Which of 15 crystals of space group R-3m that contain tellurium has a formation energy of −0.283 eV/atom, within 0.050 eV/atom? The formation energy is calculated for one candidate at a time with r2SCAN in VASP.

Previous calculations give the following mean nearest-neighbour distances for the candidates.

| candidate | mean nearest-neighbour distance (Å) |
|---|---|
| Sr2TeSe | 3.2150 |
| ZnPbTe2 | 2.9943 |
| AgSbTe2 | 3.0268 |
| Cd4SnTe5 | 3.0391 |
| ScAuTe2 | 2.6554 |
| ZnCdTe2 | 2.9213 |
| Rb4TeS | 3.4329 |
| SnPb4Te5 | 3.2445 |
| GeBi2Te2Se2 | 2.9047 |
| CuAsTe2 | 2.8143 |
| In2TeSe | 2.9956 |
| Hg2TeSe | 2.9375 |
| In2TeN | 2.6298 |
| GeSb2Te4 | 3.0042 |
| RbTe2Se6 | 2.7159 |

Earlier results for crystals of space group R-3m that contain tellurium show that those with a larger mean nearest-neighbour distance mostly have a lower formation energy. This relation guides the choice of the next candidate.

The first candidate is ZnPbTe2, with a formation energy of −0.334 eV/atom. The last value being too low, ZnCdTe2 follows, with a smaller mean nearest-neighbour distance of 2.9213 Å. It returns −0.299 eV/atom. This candidate satisfies the target within the tolerance, which completes the search after two runs.